Search over pressure for a target maximum zone-centre phonon frequency without LO shift of HfO2 (P4_2/nmc)

Calculations with VASP at the PBE level are used to find the pressure at which HfO2 (P4_2/nmc) has a maximum zone-centre phonon frequency without LO shift of 665 cm⁻¹ ± 1 cm⁻¹. Calculations are available only at 0, 2, 4 and 8 GPa.

The first run, at 0 GPa, gives 659 cm⁻¹.

Result of the first run, at an extreme setting: too low. Settings on one side are therefore excluded, and 2 GPa is run next. It gives 665 cm⁻¹.

This value meets the target within the tolerance, and the search is finished after two runs.